At which share of O replaced by S does the lattice parameter c of Zr2HfTiO8 (C222) reach 7.0486 Å, within 0.0300 Å? Calculations with HSE06 in VASP are used to answer this question. Within this study, a crystal can be computed at 0, 25, 75 and 100 % only.

Starting at 75 % gives a value of 6.9620 Å. Too low, then, though one run cannot tell which way to adjust. A second run at 100 % produces 7.0451 Å. With this result inside the tolerance, the search is complete after two runs.